Our task is to find the share of W replaced by Mo at which NbW3Se5S3 (Pm) has a density of 6.3 g/cm³, within 0.1 g/cm³. We shall do this by running PBE+D3(BJ) calculations in VASP. Each calculation has to use one of the settings listed here: 0, 33.3, 66.7 and 100 %.

At 0 %, the first run comes out at 8.2 g/cm³.
Our first run sat at one end of the range of settings, and the value it gave was too high. The only way forward is towards the other end, so we try 33.3 % next and obtain 7.5 g/cm³.
Fitting a straight line to the last two runs puts the target at about 90 %. Running at the nearest available setting, 100 %, we obtain 6.3 g/cm³.
This is within the tolerance, so the search ends here.